The aim is to find the biaxial strain in the (010) plane at which NaLiIr2O4 (P2/m) has a density of 9.36 g/cm³, to within 0.02 g/cm³. Runs are made with SevenNet-0 in SevenNet. The available settings are -2.4, -1.2, 0, +1.2 and +2.4 %. Runs at other values are not possible.

We start at 0 % and obtain 9.06 g/cm³. Current value: too low. Because stretching a crystal usually lowers its density, the search moves toward -1.2 %. Result: 9.20 g/cm³.

From the last two results, a straight line meets the target at roughly -2.6 %. The run at -2.4 %, the closest available, gives 9.35 g/cm³. This is within the tolerance, so the search stops here.